# Screening crystals that contain barium for a chosen formation energy

The task is to find which of 11 crystals that contain barium reaches a formation energy of -3.368 eV/atom ±0.070 eV/atom. Candidates are run one by one with r2SCAN in GPAW 26.7.0. For all candidates the mean atomic mass is known already:

| candidate | structure | mean atomic mass (u) |
|---|---|---|
| BaCaZr2O6 | Cmcm | 46 |
| BaCa3Zr4O12 | P-42m | 41 |
| Ba2ScBiO6 | P4/mmm | 62 |
| Ba2ScTaO6 | Pmm2 | 60 |
| Ba2NbRuO6 | Fm-3m | 56 |
| BaNbPO2 | P4/mmm | 59 |
| Ba2SrTi3O9 | Cmmm | 43 |
| BaHgAsF | P4/nmm | 108 |
| Ba2ZrSnO6 | P4/mmm | 58 |
| BaZrNi2Sb2 | R3m | 98 |
| BaCaZrHfO6 | I-4 | 54 |

For crystals that contain barium, previous calculations show mean atomic mass and formation energy mostly rising together: a higher mean atomic mass, a higher formation energy. The choice follows from that. The first candidate is Ba2NbRuO6, with a formation energy of -2.675 eV/atom. Too high. A lower mean atomic mass should help, so BaCa3Zr4O12 (41 u) comes next and yields -3.533 eV/atom. Joining the last two results by a straight line, the target falls at a mean atomic mass of about 44 u. Next is Ba2SrTi3O9, at 43 u: -3.386 eV/atom. So this one matches -3.368 eV/atom, and the search ends here.